**The biaxial strain in the (001) plane at which CaZrMn2Co2 (Imm2) reaches the density of states near the Fermi level I was after**

At which biaxial strain in the (001) plane does the density of states near the Fermi level of CaZrMn2Co2 (Imm2) come to 0.993 states/eV per atom, within 0.002 states/eV per atom? I tried to answer this with PBEsol calculations in VASP. Only the following settings could be computed: -1, 0, +1 and +2 %.

I began with +2 %, which gives 0.987 states/eV per atom. Because I had started at an extreme setting and fallen short, there was only one direction left to go. I moved to 0 % and obtained 1.028 states/eV per atom.

Since 0 % and +2 % bracket the target, the next run is at +1 %, in between. It gives 0.997 states/eV per atom. Neither +1 % nor +2 % comes close enough, even though these neighbouring settings bracket the target of 0.993 states/eV per atom. Of the two, +1 % gets nearer, with 0.997 states/eV per atom. Drawing a straight line between their results, I estimate the target would be reached at about +1.4 %.